## Crystals with the wurtzite structure with a prescribed band gap

Problem: which of 10 crystals with the wurtzite structure has a band gap of 1.2 eV, within 0.2 eV? The band gap is calculated with AM05 in ABINIT, one candidate at a time. For each candidate, the volume per atom is already available from previous calculations:

```
candidate  volume per atom (Å³)
BeSe                      16.96
BeTe                      22.17
BeS                       14.23
InN                       15.55
SiSn                      27.00
CdS                       24.97
BN                         5.87
MgTe                      33.85
BeO                        6.87
ZnTe                      28.24
```

The choice is guided by earlier results for crystals with the wurtzite structure: in these, a larger volume per atom mostly comes with a smaller band gap.

For BeTe, the first candidate, the calculated band gap is 2.2 eV. Since the value exceeds the target, we move to a larger volume per atom and take SiSn, whose volume per atom is 27.00 Å³. The result is 0.2 eV. From the last two results, a straight line places the target near a volume per atom of 24.59 Å³. Nearest among those left: CdS (24.97 Å³). Result: 1.2 eV. This crystal meets the target 1.2 eV within the tolerance, so it is the one sought. The search ends after three runs.